**Matching a required density within crystals that contain aluminium**

Target: density of 3.36 g/cm³ (tolerance 0.30 g/cm³). Candidates: 9 crystals that contain aluminium. Method: MS1, VASP 6.6.1, one candidate per run.

Known values of mean atomic mass for all candidates:

| candidate | mean atomic mass (u) |
|---|---|
| Al2RhIr (Heusler) | 87 |
| LaAlSe3 (R-3c) | 81 |
| Al6SbAs3P2 (P3m1) | 48 |
| Al3Co2Ru (P4/mmm) | 50 |
| AlN (wurtzite) | 20 |
| Al3Ni2Ru (P4/mmm) | 50 |
| AlAuTe2 (I-42d) | 120 |
| TaAl (Cmmm) | 104 |
| Al5Mo (R-3c) | 38 |

Earlier results for crystals that contain aluminium show that those with a higher mean atomic mass mostly have a higher density. This guides the choice of candidates. The search starts with Al3Ni2Ru, which gives 6.72 g/cm³. The result exceeds the target. The next choice, AlN, has a lower mean atomic mass of 20 u and gives 3.26 g/cm³. The crystal sought has been found, after two runs.